There are 13 crystals of space group Cm to choose from. We want one with a mean nearest-neighbour distance of 2.107 Å, give or take 0.030 Å. Each candidate is calculated in turn with PBE in the unnamed code.

The mean atomic mass of every candidate is already known. The table lists it.

| candidate | mean atomic mass (u) |
|---|---|
| Sc2GaInO6 | 37 |
| Al3GaAsP3 | 40 |
| Al5Cu3Rh2 | 53 |
| HfTiGe2O8 | 42 |
| HfCdO3 | 68 |
| Si2GeSn | 62 |
| Mg4ZnHgSe2S4 | 54 |
| Tl3AsSeS2 | 119 |
| Al3InO6 | 29 |
| Al2Sb6PN7 | 57 |
| NbVN2 | 43 |
| Zn4CdCuO6 | 44 |
| GeSnTe2 | 112 |

For crystals of space group Cm, earlier results point one way. When the mean atomic mass is higher, the mean nearest-neighbour distance is mostly larger too. That helps decide which candidate to try.

We start with Tl3AsSeS2. The result is 2.629 Å. That is too high. So the next crystal should have a lower mean atomic mass. We pick HfCdO3, with 68 u. It gives 2.112 Å. This is the crystal the search was looking for.